A target elastic constant C33 among crystals that contain mercury

This brief searches 12 crystals that contain mercury for an elastic constant C33 of 62.0 GPa within 6.0 GPa. Candidates are calculated one by one with SevenNet-0 in SevenNet.

Earlier calculations give the following mean nearest-neighbour distance for each candidate.

<table>
<tr><th>candidate</th><th>mean nearest-neighbour distance (Å)</th></tr>
<tr><td>Zn3HgO4 (P3m1)</td><td>2.03</td></tr>
<tr><td>ZnCrFeHg (P4mm)</td><td>2.58</td></tr>
<tr><td>Be3HgSe2S2 (P3m1)</td><td>2.20</td></tr>
<tr><td>Hg4TeSe3 (P3m1)</td><td>2.73</td></tr>
<tr><td>MgHg7O8 (P3m1)</td><td>2.21</td></tr>
<tr><td>ZnHgS2 (P3m1)</td><td>2.42</td></tr>
<tr><td>ZnCd2HgTe4 (P3m1)</td><td>2.80</td></tr>
<tr><td>ZnCd2HgS4 (P3m1)</td><td>2.50</td></tr>
<tr><td>Mg6HgO7 (I4/mmm)</td><td>2.10</td></tr>
<tr><td>AgHgO (P4/mmm)</td><td>2.28</td></tr>
<tr><td>GaHgSn2O6 (R3)</td><td>2.08</td></tr>
<tr><td>Zn2Hg2SeS3 (P3m1)</td><td>2.45</td></tr>
</table>

Among crystals that contain mercury, a larger mean nearest-neighbour distance has mostly gone with a lower elastic constant C33 in earlier results. The choice follows this.

The search starts with Be3HgSe2S2, which gives 134.2 GPa. The last result is too high, so a crystal with a larger mean nearest-neighbour distance comes next: ZnCrFeHg, at 2.58 Å. It gives 131.0 GPa. Above target. Next is ZnCd2HgTe4, whose mean nearest-neighbour distance is larger, at 2.80 Å. It returns 58.4 GPa. The result is close enough to the target, and the search among crystals stops here.